At which pressure does the lattice parameter a of Sr2ZrNbO6 (P4/mmm) come to 4.101 Å, within 0.003 Å? Calculations with PBE in Quantum ESPRESSO are used to answer this. Results can be obtained for 0, 2, 4 and 8 GPa, and for no setting in between or beyond.

The initial run is at 0 GPa. It gives 4.116 Å.

The last result is too high. Given that pressure usually shortens the lattice parameters, the search moves to 2 GPa. This setting yields 4.099 Å.

The value falls inside the tolerance, which ends the search.

From interpolation between the calculated points, 4.101 Å corresponds to roughly 1.76 GPa.